## Search among crystals of space group Cmcm for a chosen volume per atom

optB88-vdW calculations in SIESTA 5.4.2 are used to find, among 13 crystals of space group Cmcm, one with a volume per atom of 19.986 Å³. A result within 0.600 Å³ counts as a match. Candidates are calculated one by one. The mean atomic mass is available for all candidates before the search. The list follows.

| candidate | mean atomic mass (u) |
|---|---|
| MoB | 53.4 |
| CaBi2 | 152.7 |
| SnS | 75.4 |
| Na2AuAs | 79.5 |
| MgHgHF3 | 47.1 |
| BaZnSO | 62.7 |
| MgZnHF3 | 24.6 |
| CaIrO3 | 56.1 |
| LiTaO3 | 47.2 |
| Zr3N2O3 | 43.7 |
| MgCdHF3 | 32.5 |
| NaLiCrO4 | 20.8 |
| Ti3N2O3 | 27.5 |

The choice is guided by earlier results for crystals of space group Cmcm. In these, a higher mean atomic mass mostly comes with a larger volume per atom. The search starts with CaIrO3. The result is 11.549 Å³. Below the target. The search turns to Na2AuAs, whose mean atomic mass is 79.5 u, a higher value. Its result is 22.785 Å³. By a straight line through the last two results, the target lies at a mean atomic mass of about 73.7 u. Among those not yet calculated, SnS is closest, with 75.4 u. Its result is 25.597 Å³. The result for SnS moved away from the target, against the rule of thumb. The mean atomic mass is not all that counts. Since the value is too high, we choose BaZnSO, with a lower mean atomic mass of 62.7 u, and obtain 19.959 Å³. This crystal is the one sought. The search ends.